# Finding the biaxial strain in the (100) plane that gives HfO2 (P4_2/nmc) the wanted volume per atom

We seek the biaxial strain in the (100) plane at which HfO2 (P4_2/nmc) attains a volume per atom of 11.20 Å³ to within 0.03 Å³, determining it through HISS calculations in the unnamed plane-wave code. It should be kept in mind that the available settings are limited to -2.4, -1.2, 0, +1.2 and +2.4 %.

Starting at −2.4 %, one obtains 10.61 Å³.

The result so far was too low, and since stretching a crystal usually gives it more volume, the next run used 0 %, which gave 10.93 Å³.

A straight line through the last two runs reaches the target at about +2.0 %, and the nearest available setting, +2.4 %, gives 11.26 Å³.

Because the target falls between what was found at 0 % and at +2.4 %, the search continues at +1.2 %, between the two, and obtains 11.10 Å³.

The target of 11.20 Å³ falls between the results for +1.2 % and +2.4 %, two neighbouring settings, and since neither is within the tolerance, the search concluded without a match. The closest result is that of +2.4 %, at 11.26 Å³, while a straight line between the two points meets the target at about +1.9 %.